This search looks for a maximum zone-centre phonon frequency without LO shift of 670 cm⁻¹, within 20 cm⁻¹, among 11 crystals of space group Cmmm. Each candidate is calculated in turn, using SevenNet-l3i5 in SevenNet 0.13.0.

For each candidate, the volume per atom is known from earlier calculations. The table shows these values.

| candidate | volume per atom (Å³) |
|---|---|
| TaW5 | 16.39 |
| TiMo7 | 15.95 |
| TiIrO4 | 10.88 |
| GeTeO4 | 12.06 |
| SiTeO4 | 10.95 |
| LiInO2 | 13.88 |
| HfTi2VO8 | 11.08 |
| LuNbO4 | 13.13 |
| Al8CoRh2IrRu4 | 13.50 |
| SnTeO4 | 13.70 |
| HfTiTa2O8 | 11.95 |

The choice follows a trend seen in earlier results for crystals of space group Cmmm. When the volume per atom is larger, the maximum zone-centre phonon frequency without LO shift is mostly lower. First we calculate TiIrO4. The maximum zone-centre phonon frequency without LO shift is 730 cm⁻¹. Too high. We pick a candidate with a larger volume per atom, HfTi2VO8 (11.08 Å³). The result is 767 cm⁻¹. Against the rule of thumb, HfTi2VO8 moved away from the target. Other factors than volume per atom matter too. We go on. We continue with HfTiTa2O8, whose volume per atom is larger at 11.95 Å³, because the last result is too high. This yields 683 cm⁻¹. This is the one that was looked for. The search stops after three runs.